The aim of this search is to find which of 14 crystals that contain carbon has a formation energy of 1.6192 eV/atom, within 0.0700 eV/atom. The formation energy is calculated with LDA in VASP for one candidate at a time.

For each candidate, the volume per atom is already known from earlier calculations. These values are listed below.

```
candidate	volume per atom (Å³)
CrAlMoC (P6_3mc)	11.76
TaNbVC3 (P3m1)	10.12
SiSn3C4 (P-43m)	14.08
TiMo3C4 (P3m1)	11.42
TiVC2 (P4/mmm)	9.10
Nb6CN2 (P-31m)	13.38
Tl4C3 (R-3m)	18.40
TiCrCN (P4/mmm)	8.78
SnC (zinc blende)	15.63
In2CO (P-6m2)	14.94
NbAlMoC (P-6m2)	13.54
Ta6CN2 (P312)	13.06
Ta3Si5C8 (P-4)	11.56
Mn2CO (R-3m)	8.43
```

Earlier results suggest a useful rule for crystals that contain carbon: where the volume per atom is larger, the formation energy is mostly higher as well. The search followed this rule in choosing candidates.

For SnC, the first candidate, the formation energy is 0.7762 eV/atom.

As this is below the target, the next candidate is Tl4C3, whose volume per atom of 18.40 Å³ is larger. Its calculation yields 1.5837 eV/atom.

At 1.5837 eV/atom, Tl4C3 falls within the tolerance, and it is taken as the answer. In all, two runs were needed.